## Locating the biaxial strain in the (001) plane at which Zr2HfNbN4 (Cmmm) attains a prescribed mean nearest-neighbour distance

This section follows a search for the biaxial strain in the (001) plane that gives Zr2HfNbN4 (Cmmm) a mean nearest-neighbour distance of 2.245 Å, within 0.001 Å, the mean nearest-neighbour distance being calculated with PBEsol in VASP. Runs are possible at no settings other than 0, +0.75, +1.5 and +2.25 %, so the question can be answered only to within the spacing of this set.

At 0 %, the starting point, the result is 2.233 Å. It is known that stretching a crystal usually moves its atoms apart. With the current value too low, this fixes the side on which the search must continue, and the run with +0.75 % returned 2.239 Å.

A straight line through the last two runs reaches the target at about +1.50 %. The nearest available setting is +1.5 %, which gives 2.245 Å. That is close enough to 2.245 Å, so no further run is needed.

For reference, the table below lists every run discussed so far, arranged in the sequence in which each was made.

| strain (%) | mean nearest-neighbour distance (Å) |
|---|---|
| 0 | 2.233 |
| 0.75 | 2.239 |
| 1.5 | 2.245 |